Calculations with PBE in VASP 6.6.1 are used to find the strain along [001] under uniaxial stress at which the transverse strain of ZrHfPb2O6 (Pmm2) equals 0.47 % to within 0.04 %. Only the settings -1.6, -0.8, +0.8 and +1.6 % were available for the runs.

The first run, at +0.8 %, gives -0.22 %. It is known that a crystal that is stretched in one direction usually shrinks across it. With the present value too low, the next run therefore uses -1.6 %, which yields 0.45 %. The tolerance is satisfied at this point, which concludes the search.